This search asks which biaxial strain in the (001) plane gives W2MoS6 (Cm) a density of 7.155 g/cm³, within 0.020 g/cm³. The calculations are done with PBE+D3(BJ) in VASP. Runs can be done at -1.2, 0, +1.2 and +2.4 %, but not at any setting in between or beyond.

A first calculation at 0 % yields 6.994 g/cm³.

So far the value is too low. Since stretching a crystal usually lowers its density, the next setting to try is −1.2 %, which gives 7.142 g/cm³.

That is close enough to the target of 7.155 g/cm³, so the search ends after two runs.